At which biaxial strain in the (0001) plane does the mean nearest-neighbour distance of AlGa2InO6 (R3) reach 1.939 Å, within 0.001 Å? Calculations with WC in SIESTA 5.4.2 answer this. Calculations are available only at -1.5, -1, -0.5 and 0 %.

The first result, at −1 %, is 1.933 Å.

−0.5 % comes next and gives 1.938 Å. It was chosen because the value so far is too low and stretching a crystal usually moves its atoms apart.

The search therefore ends, since the result is within the tolerance.